# Finding a crystal with a given formation energy among crystals of space group C2/m that contain tin

The question here is which of 10 crystals of space group C2/m that contain tin has a formation energy of -0.60 eV/atom, to within 0.08 eV/atom. We calculate the formation energy for one candidate at a time with PBE in GPAW.

The following table lists the candidates together with their mean atomic mass, known beforehand.

| candidate | mean atomic mass (u) |
|---|---|
| Ti5SnAs6 | 67.30 |
| Sr2SnPbO6 | 59.71 |
| Ti5SnP6 | 45.32 |
| In2Sn5 | 117.60 |
| HfTiSn2S8 | 60.02 |
| Ti5SnN6 | 36.84 |
| HfSnO4 | 60.20 |
| CoNiCu4Sn2 | 76.15 |
| Sn8Se5S3 | 90.04 |
| Y2AlGe2Sn | 78.13 |

Previous results for crystals of space group C2/m that contain tin point to a trend: a higher mean atomic mass mostly comes with a higher formation energy. The search follows this trend.

For In2Sn5, the first candidate, the calculated formation energy is 0.05 eV/atom.

This is above the target, so we move to a crystal with a lower mean atomic mass, namely Sn8Se5S3 (90.04 u), which gives -0.42 eV/atom.

The linear estimate from the last two results is a mean atomic mass of about 79.49 u. The closest remaining candidate is Y2AlGe2Sn, at 78.13 u, which gives -0.59 eV/atom.

That makes this the crystal we were after, and the search is complete.